## Search over pressure for a target volume per atom in Li2SiPb (P6_3/mmc)

Goal: a volume per atom of 22.348 Å³ (within 0.070 Å³) for Li2SiPb (P6_3/mmc), reached by changing the pressure. Calculations were done with PBE in GPAW. The possible settings were 0, 0.5, 1 and 2 GPa, and runs were restricted to these.

At 1 GPa, the first calculation gave 21.788 Å³. Because pressure lowers the volume per atom and the last result was too low, the next setting followed directly: 0.5 GPa. Its run gave 22.131 Å³.

The last two runs, joined by a straight line, pointed to about 0.18 GPa. The next run was at 0 GPa, the nearest available setting, and gave 22.505 Å³. No setting met the target. 0 GPa and 0.5 GPa are neighbours among the available settings and their results bracket 22.348 Å³, but neither was within the tolerance. The closest was 0 GPa, with 22.505 Å³. A straight line between the two results reaches the target at about 0.21 GPa.